This section looks among 11 crystals that contain cadmium for one whose formation energy lies within 0.1000 eV/atom of -1.6245 eV/atom. Each candidate was calculated in turn with SevenNet-l3i5 in SevenNet 0.13.0.

I list below the mean nearest-neighbour distance of the candidates, as known from earlier calculations.

| candidate | structure | mean nearest-neighbour distance (Å) |
|---|---|---|
| ZnCd4HgTe3Se3 | Cm | 2.698 |
| Cd2SiO4 | Pbam | 1.965 |
| CdPt | P4/mmm | 2.887 |
| CdSnAs2 | I-42d | 2.671 |
| SrCd2F6 | P-3m1 | 2.376 |
| In8CdNi | C222 | 2.732 |
| Zn2CdHg3S6 | P3m1 | 2.476 |
| Sc2CdO4 | I-4 | 2.033 |
| MgZnCdO3 | Cmc2_1 | 2.034 |
| Cd4Se3S | Cm | 2.633 |
| Cd3TeSeS | Cm | 2.655 |

The choice was guided by earlier results for crystals that contain cadmium, in which a larger mean nearest-neighbour distance mostly came with a higher formation energy.

A first calculation for In8CdNi gave -0.0558 eV/atom.

This is too high, so I turned to a crystal with a smaller mean nearest-neighbour distance: MgZnCdO3, whose mean nearest-neighbour distance is 2.034 Å. It gave -1.6791 eV/atom.

With this result inside the tolerance, this crystal is the one sought, found after two runs.